To find a crystal with a density of 5.236 g/cm³ (tolerance 0.100 g/cm³) among 9 crystals of four elements, we calculated candidates individually with SevenNet-0 in SevenNet. The mean atomic mass of each candidate is already known and listed below.

| candidate | mean atomic mass (u) |
|---|---|
| ZrInCN (P4/mmm) | 58 |
| Al2B2SbAs3 (Cm) | 53 |
| ZnIn4HgO8 (F-43m) | 61 |
| Sr2NbInO6 (Fm-3m) | 48 |
| CoCuAuSn (Pmmm) | 110 |
| Hf2TiVSi4 (Pm) | 71 |
| Mg2Zn3Se2S3 (R3m) | 50 |
| HfTiSi2Ge2 (C2) | 71 |
| SrZrAl2O6 (R32) | 33 |

In earlier results for crystals of four elements, those with a higher mean atomic mass were mostly found to have a higher density, and the candidates were selected accordingly.

For ZnIn4HgO8, the first candidate, the calculated density is 7.179 g/cm³.

Next, Sr2NbInO6 was chosen for its lower mean atomic mass of 48 u, since the previous value was too high. It yields 5.598 g/cm³.

Being too high, the value calls for a lower mean atomic mass. For SrZrAl2O6, with 33 u, the result is 5.201 g/cm³.

The search among crystals stopped here, with the sought crystal identified after three runs.